We want to know at what biaxial strain in its plane the ionisation energy of WMoTe2S2 (single layer) comes to 5.219 eV, give or take 0.006 eV. To find out, we run PBEsol in VASP 6.6.1. The settings we are able to run are 0, +1, +2 and +3 %, and no others.

At 0 %, our first calculation gives 5.098 eV. The first run, at the outermost setting, gave a value that is too low. With that, the search can only move in one direction. Next comes +1 %, with a result of 5.137 eV.

From the last two runs, a linear estimate puts the target at roughly +3.1 %. We run at +3 %, as close as we can get, and obtain 5.218 eV. That is close enough to 5.219 eV, and the search ends after three runs.

Below is the full list of runs, kept in the order in which they were made.

```
strain (%)  ionisation energy (eV)
0                            5.098
1                            5.137
3                            5.218
```